The question here is which of 12 single layers that contain fluorine has an electron affinity of 0.65 eV, within 0.10 eV. The electron affinity is calculated with PBEsol in VASP 6.6.1, one candidate at a time. For reference, these are the mean nearest-neighbour distances of the candidates, known from earlier calculations:

| candidate | mean nearest-neighbour distance (Å) |
|---|---|
| SrIF | 2.786 |
| Zr3Cl2F4 | 2.313 |
| ZnCdF4 | 2.084 |
| BaSrI2F2 | 2.832 |
| CuF2 | 1.906 |
| CdF2 | 2.253 |
| BiPN2F2 | 1.679 |
| InF | 2.318 |
| SrBiSe2F | 2.629 |
| CsF | 2.864 |
| SrBiS2F | 2.544 |
| BaIF | 2.952 |

In earlier results for single layers that contain fluorine, the ones with a larger mean nearest-neighbour distance were mostly the ones whose electron affinity was smaller, and that guided the order of the search.

Starting with Zr3Cl2F4, the result was 2.91 eV. The value is too high, so the next choice was CsF, whose mean nearest-neighbour distance is larger at 2.864 Å. It came out at 0.70 eV. Since that is close enough to 0.65 eV, this crystal is the one the search was meant to find, and the search ends after two runs.